Goal: among 8 crystals that contain niobium, find one with a basal-plane product of resistivity and mean free path of 12.042 ×10⁻¹⁶ Ω m² within 0.400 ×10⁻¹⁶ Ω m². The basal-plane product of resistivity and mean free path is computed with r2SCAN in the unnamed code for one candidate after another. I did not relax the structures in this step. They had been relaxed with PBEsol beforehand. The candidates and their Fermi velocities, taken from earlier calculations, are listed below.

```
candidate  structure  mean Fermi velocity (×10⁵ m/s)
TiNbRu2       P4/mmm                           3.729
NbAl        I4_1/amd                           4.766
NbAlPC          P3m1                           5.537
NbAlCN          P3m1                           2.285
TaNbRu2       P4/mmm                           4.345
NbCu        I4_1/amd                           3.095
NbSiC2         P-4m2                           3.533
NbAlRu2       P4/mmm                           4.791
```

My choice follows a trend from earlier results for crystals that contain niobium: a higher Fermi velocity mostly means a larger basal-plane product of resistivity and mean free path.

First run: NbAlCN, giving 11.541 ×10⁻¹⁶ Ω m². That is too low, so the next candidate should have a higher Fermi velocity. I chose NbCu, whose Fermi velocity is 3.095 ×10⁵ m/s. It gives 11.903 ×10⁻¹⁶ Ω m². This is the crystal I was looking for, so the search ends here.